Which of the crystals of four elements meets a set effective electron mass

Which of 9 crystals of four elements has an effective electron mass of 0.41 mₑ, within 0.01 mₑ? To answer this, revPBE+D3(BJ) calculations in GPAW 26.7.0 were run for one candidate at a time. The crystal structures had been relaxed with PBE before these calculations.

Each candidate's band gap, as obtained in earlier calculations, is given in the following table.

| candidate | structure | band gap (eV) |
|---|---|---|
| CaCdAsBr | Pmm2 | 1.18 |
| CsLi6BiO6 | R-3m | 1.59 |
| KLi6BiO6 | R-3m | 1.63 |
| Mg2ZnCdO4 | Pm | 1.29 |
| CsKSn2I6 | P4/mmm | 0.52 |
| Li6AgBiO6 | R-3m | 0.68 |
| Si2GeSnO8 | Pm | 2.06 |
| RbLi6BiO6 | R-3m | 1.61 |
| NaLi6BiO6 | R-3m | 1.51 |

The search drew on earlier results for crystals of four elements, in which a larger band gap mostly coincided with a larger effective electron mass.

For Mg2ZnCdO4, the first candidate, the result was 0.26 mₑ. Too low. A larger band gap was sought, and KLi6BiO6, at 1.63 eV, gave 0.52 mₑ. A straight line through the two latest results set the target near a band gap of 1.49 eV, so NaLi6BiO6, at 1.51 eV, was calculated next. It gave 0.48 mₑ. After three runs, no crystal was found. The results and the search rule placed the band gap of the wanted crystal between 1.29 eV and 1.51 eV, and none of the remaining candidates lay in that interval. The nearest value came from NaLi6BiO6, with 0.48 mₑ.